We look for the isotropic strain that brings the minimum direct gap of BN (P6_3/mmc) to 4.53 eV, allowing a tolerance of 0.01 eV. The calculations use PBEsol in the unnamed code. Since calculations could be done at -3, -2.4, -1.8, -1.2, -0.6 and 0 % only, the question must be answered among these values.

Starting at 0 %, we find 4.49 eV. The first run used a setting at the end of the available range, and its result was too low. Only settings on one side therefore remain, and the next to try is −1.2 %, which gives 4.53 eV. This is within the tolerance, so the search ends here.